### Dependence of the maximum zone-centre phonon frequency without LO shift of FeSbAs (Pmn2_1) on biaxial strain in the (001) plane

At which biaxial strain in the (001) plane does the maximum zone-centre phonon frequency without LO shift of FeSbAs (Pmn2_1) equal 287.5 cm⁻¹, within 0.9 cm⁻¹? PBE calculations in VASP 6.6.1 are used to answer this. Runs are available at -1, -0.5, 0, +0.5 and +1 % and at no intermediate or further settings.

Starting at +0.5 %, the calculated value is 292.5 cm⁻¹.

The value is above the target, and the direction of change is not yet known, so a second run is done at 0 %, giving 296.9 cm⁻¹.

Drawing a straight line through the last two points puts the target near +1.07 %. The run at +1 %, the nearest available setting, gives 287.9 cm⁻¹.

Since this is close enough to 287.5 cm⁻¹, the search is complete.